I looked for the biaxial strain in the (11-20) plane at which the density of CoRh (WC type) hits 10.80 g/cm³ (tolerance 0.01 g/cm³), using PBEsol in VASP. Runs are only available at 0, +0.5, +1 and +1.5 %.

Starting at 0 %: 10.95 g/cm³.
Since stretching a crystal usually lowers its density and the value so far is too high, +1 % is the next setting to try. It gives 10.80 g/cm³.
Close enough to 10.80 g/cm³, so that ends the search after two runs.